The aim is to find, among 12 crystals of space group Pmmm, a crystal whose density is 7.962 g/cm³ to within 0.200 g/cm³. Candidates are calculated one after another using MACE-MPA-0 in MACE 0.3.16.

Known values of mean atomic mass for the candidates are listed in the following table.

| candidate | mean atomic mass (u) |
|---|---|
| Ba2Sn2SO5 | 62.4 |
| BaSrHfSnO6 | 61.8 |
| CuPd2Sn | 98.8 |
| Cd4TeSe2S | 95.9 |
| Zr3GeO8 | 39.5 |
| InGeB4 | 38.4 |
| Hf2TiTaSi4 | 87.3 |
| BaSrHfPbO6 | 70.7 |
| SiGePb2O8 | 53.6 |
| Fe3Ni5PdPt3 | 96.1 |
| MnCu3 | 61.4 |
| ZrHf3AsC3 | 92.2 |

For crystals of space group Pmmm, previous results indicate that the density is mostly higher where the mean atomic mass is higher. The choice of candidates is guided accordingly. The first result, for SiGePb2O8, is 7.426 g/cm³. Being too low, the last result points to a higher mean atomic mass. MnCu3, with 61.4 u, is calculated next and gives 8.085 g/cm³. Since the value is sufficiently close to the target of 7.962 g/cm³, this is the crystal that was being looked for. The search required two runs.